The task is to pick out, from 12 crystals that contain strontium, a crystal whose maximum zone-centre phonon frequency without LO shift is 180.8 cm⁻¹ within 20.0 cm⁻¹. Each candidate is calculated in turn with PBE, using VASP 6.6.1. From earlier calculations, the volume per atom of each candidate is already known. Here they are:

\begin{tabular}{lrr}
\hline
candidate & structure & volume per atom (Å³) \\
\hline
SrGa2Pd2 & I4/mmm & 20.8 \\
SrTi2PbO6 & I-42m & 12.4 \\
SrHfSb2S2 & P4mm & 24.7 \\
Sr2Li2Mg2O5 & P-3m1 & 12.1 \\
SrTi2SnO6 & P4mm & 13.4 \\
Ba2SrTi3O9 & Pmm2 & 13.1 \\
SrCeO3 & P3m1 & 15.7 \\
SrPbF4 & R-3m & 17.4 \\
KSrCO3F & P-6m2 & 16.7 \\
Sr4N2O & I4/mmm & 22.0 \\
Sr3CaPtO6 & R-3c & 14.7 \\
SrLaNbZnO6 & F-43m & 13.1 \\
\hline
\end{tabular}

The choice was guided by earlier results for crystals that contain strontium, where those with a larger volume per atom mostly had a lower maximum zone-centre phonon frequency without LO shift. The first calculation, for Sr2Li2Mg2O5, gave 614.3 cm⁻¹. The value is too high, so the next choice was SrPbF4, whose volume per atom is larger at 17.4 Å³. It came out at 289.8 cm⁻¹. That is too high, so the next candidate has a larger volume per atom: SrGa2Pd2, with 20.8 Å³. It gave 194.0 cm⁻¹. Since that is close enough to 180.8 cm⁻¹, this crystal is the one the search was meant to find, and the search ends after three runs.